### The density of Ba2HfO4 (I4/mmm) as a function of pressure

The question considered here is the pressure at which Ba2HfO4 (I4/mmm) attains a density of 7.83 g/cm³, with a tolerance of 0.03 g/cm³. Calculations with PBE, carried out in VASP, are used to answer it. Calculations are available only at 0, 4, 8 and 12 GPa.

A first calculation at 0 GPa yields 7.17 g/cm³. Because pressure raises the density, a value that is too low points to 4 GPa as the next setting. This run gives 7.41 g/cm³.

A straight line through the two most recent results suggests the target near 11.0 GPa. The closest available setting is at 12 GPa, and there the value is 7.83 g/cm³. This is within the tolerance of the target, and the search ends here.